**Search over share of Hf replaced by Sn for a given lattice parameter a of HfS2 (CdI2 type)**

The question is at which share of Hf replaced by Sn the lattice parameter a of HfS2 (CdI2 type) comes to 3.730 Å, within 0.004 Å. The runs use rVV10 in VASP 6.6.1. Calculations can be done at 0, 25, 50, 75 and 100 % and at no other setting.

Run 1 is at 25 %. It gives 3.698 Å. The value so far is too low. A second run follows at 0 %, to see which way to go. Result: 3.665 Å. A linear estimate from the last two runs gives about 49 %. The run is made at 50 %, the nearest setting. Result: 3.713 Å. From the last two runs, a straight line puts the target at about 68 %. At 75 %, the closest setting, the run gives 3.730 Å. The target 3.730 Å is met within the tolerance. The search ends here.